Worked example: which pressure yields the wanted volume per atom for Sc2TiPbO6 (R32)

The task is to find the pressure that brings the volume per atom of Sc2TiPbO6 (R32) to 12.335 Å³, within 0.040 Å³. Each run is a calculation with PET-MAD-S 1.6+D3(BJ) in UPET. The allowed settings are 0, 3, 6 and 9 GPa, and no others.

We begin at 0 GPa. The result is 12.607 Å³. We have a value that is too high. It is known that pressure lowers the volume per atom. That points the search toward 6 GPa. With 6 GPa we obtain 12.062 Å³. From the last two points, a straight line predicts the target at roughly 3.0 GPa. We choose 3 GPa, which is closest. The result is 12.315 Å³. That is close enough to 12.335 Å³. No further run is needed.

The table below lists all runs described above. They appear in the order in which they were made.

```
pressure (GPa)	volume per atom (Å³)
0	12.607
6	12.062
3	12.315
```